### Screening of crystals of three elements by elastic constant C12

To find which of 10 crystals of three elements has an elastic constant C12 of 27 GPa within 5 GPa, calculations with PBEsol in VASP were carried out candidate by candidate.

Values of the volume per atom, obtained in earlier calculations, are available for all candidates and are listed below.

```
candidate	structure	volume per atom (Å³)
ZrTi2C3	I4/mmm	10.953
TiCuAg	P3m1	14.911
NaScSe2	R-3m	22.471
BaSrSi	half-Heusler	38.352
CuPN2	I-42d	9.466
CaSb2O6	P-31m	13.429
CaFeH3	cubic perovskite	8.327
NaAlSe2	I-42d	25.783
HfV2C3	P-3m1	9.864
HfGaAu2	Heusler	17.484
```

The selection was guided by earlier results for crystals of three elements, in which a larger volume per atom is mostly accompanied by a lower elastic constant C12.

1. The search was begun with TiCuAg, for which 99 GPa was obtained.
2. This result is too high, so a candidate with a larger volume per atom was taken next: NaAlSe2, with a volume per atom of 25.783 Å³. It gave 25 GPa.

This crystal was therefore identified as the one sought, after two runs.